Finding the share of Mg replaced by Ba that gives MgO (rock salt) the longitudinal speed of sound we want

So, for MgO (rock salt): which share of Mg replaced by Ba brings its longitudinal speed of sound to 9.89 km/s, to within 0.30 km/s? We'll work it out with LDA, using Quantum ESPRESSO. The runs are limited to 0, 25, 75 and 100 %, with nothing in between.

Starting at 100 %, we get 4.74 km/s.

Too low on the first try, and that was at the end of the range, so there is nothing further in that direction. We go to 25 %, which comes out at 6.94 km/s.

That moved us toward the target but not all the way, so we push on to 0 %. It gives 9.78 km/s.

That lands inside the tolerance around the target of 9.89 km/s, so we stop.

Here is the whole sequence of runs, first to last.

| share replaced (%) | longitudinal speed of sound (km/s) |
|---|---|
| 100 | 4.74 |
| 25 | 6.94 |
| 0 | 9.78 |